Screening crystals that contain boron for a chosen mean nearest-neighbour distance

Which of 15 crystals that contain boron has a mean nearest-neighbour distance of 1.9529 Å, within 0.0200 Å? We answer this one candidate at a time. Each calculation uses revTPSS in VASP 6.6.1.

We already know the mean atomic mass of every candidate. The table lists these values.

| candidate | mean atomic mass (u) |
|---|---|
| MoB2 (P6/mmm) | 39.2 |
| AlBAs2 (P-4m2) | 46.9 |
| AlBSb2 (P-4m2) | 70.3 |
| InBP2 (P-4m2) | 46.9 |
| LiAgB2Te4 (I-4) | 80.9 |
| B2SbAs (P-4m2) | 54.6 |
| B4SbP3 (Amm2) | 32.2 |
| AlB3Sb4 (P-43m) | 68.3 |
| ScB2 (P6/mmm) | 22.2 |
| GaB3As4 (Pmm2) | 50.2 |
| Sc3SnB (Pm-3m) | 52.9 |
| RuB4 (Pnnm) | 28.9 |
| YScB2S6 (R-3) | 34.8 |
| MgAlB2C2 (Pmm2) | 16.2 |
| B4AsP3 (Amm2) | 26.4 |

For crystals that contain boron, mean atomic masses and mean nearest-neighbour distances mostly rise together in earlier results. So a higher mean atomic mass points to a larger mean nearest-neighbour distance. The choice follows this rule.

AlBSb2 is calculated first. Its mean nearest-neighbour distance is 2.4241 Å.

The result lies above the target. So we move to a lower mean atomic mass. RuB4, with 28.9 u, gives 1.8098 Å.

The last two results define a straight line. It reaches the target at a mean atomic mass of roughly 38.5 u. The nearest candidate left is MoB2, at 39.2 u, which gives 1.9622 Å.

That is the crystal we wanted. The search took three runs.